Which biaxial strain in the (010) plane gives Nb2WMoSe8 (Pmm2) a strain normal to the plane of -0.342 %, within 0.050 %? We find out by calculation with rev-vdW-DF2 in VASP. Only the settings -1, -0.5, +0.5 and +1 % are open to us.

The first run, at -0.5 %, gives 0.066 %.

So far the value is too high. We know that a crystal that is stretched in a plane usually gets thinner across it. The search therefore moves to +0.5 %. The result is -0.367 %.

The target was -0.342 %. This result lies within the tolerance, so we stop after two runs.

Exactly -0.342 % would correspond to about +0.442 %, interpolated between the runs.